**What biaxial strain in the (110) plane gives Al2Au (antifluorite) the density we are after**

The question was at which biaxial strain in the (110) plane the density of Al2Au (antifluorite) reaches 7.62 g/cm³, to within 0.01 g/cm³. I've tried to answer it with PBEsol calculations in GPAW. I should mention that I'm limited to -0.8, 0, +0.8 and +1.6 %, and runs at any other setting aren't possible.

A first calculation at 0 % came out at 7.67 g/cm³. Because stretching a crystal usually lowers its density, a value that is too high tells you which side of the range to search. I therefore went to +0.8 % and got 7.62 g/cm³. That falls within the tolerance, so no further runs were needed.